## Reaching a chosen minimum direct gap in MgO (rock salt) by adjusting biaxial strain in the (111) plane

For MgO (rock salt), we search for the biaxial strain in the (111) plane that yields a minimum direct gap of 4.57 eV, allowing a deviation of 0.03 eV. Each trial is a calculation with PBE+D3(BJ) in Quantum ESPRESSO 7.5. The calculations, however, can only be carried out at -1, 0, +1 and +2 %, and at no other settings.

The first run, at -1 %, gives 4.91 eV. The first run already used a setting at one end of the available range, and its value came out too high. Only settings on one side of it are therefore left to try, so the search moves on to +1 %, which gives 4.56 eV. With this result inside the tolerance, the search stops, having taken two runs in total. By interpolating between the results, we estimate that 4.57 eV exactly would correspond to about +0.94 %.